The aim is to find the biaxial strain in the (10-10) plane that brings the Fermi velocity of TiS (NiAs type) to 2.842 ×10⁵ m/s, to within 0.009 ×10⁵ m/s. Calculations use r2SCAN+rVV10 in VASP 6.6.1. Any run has to use one of -2.4, -1.6, -0.8 and 0 %.

A first run at -2.4 % returns 2.981 ×10⁵ m/s. Starting from an extreme setting left just one direction open once the first value proved too high. Next in line is -0.8 %, which yields 2.815 ×10⁵ m/s.

Next comes -1.6 %, between -2.4 % and -0.8 %, where the target lies. It gives 2.861 ×10⁵ m/s. The search ends without a match. Between the neighbouring settings -1.6 % and -0.8 % the results bracket 2.842 ×10⁵ m/s, but both miss the tolerance. -1.6 % comes closest at 2.861 ×10⁵ m/s. Interpolating linearly, the target would be reached at about -1.27 %.